Among 10 crystals of space group P3m1, the search looks for a band gap of 1.3 eV, within 0.1 eV. Each candidate receives its own calculation with G0W0@PBEsol in VASP. Before these calculations, a relaxation with PBE fixed the crystal structures.

For every candidate, the mean atomic mass is already known and appears in the table.

```
candidate  mean atomic mass (u)
SiGePb2C4                  70.4
ZnSiN2                     30.4
ScGaN2                     35.7
ZnCdSeS                    72.2
YScInN3                    48.5
CaTiSO2                    30.4
Al2AsP                     40.0
ScBN2                      20.9
ScAlN2                     25.0
ScInN2                     46.9
```

The search relies on a trend from earlier results for crystals of space group P3m1: where the mean atomic mass is higher, the band gap is mostly smaller. ScGaN2 comes first and gives 2.9 eV. The result exceeds the target. The search moves to a higher mean atomic mass and takes SiGePb2C4 (70.4 u), which gives 0.8 eV. That is too low, so the next candidate has a lower mean atomic mass: YScInN3, with a mean atomic mass of 48.5 u. It gives 2.1 eV. The search ends without a match. The results so far and the rule that guides the search place the wanted crystal at a mean atomic mass between 48.5 u and 70.4 u, but no untried candidate falls in that range. The closest result belongs to SiGePb2C4, at 0.8 eV.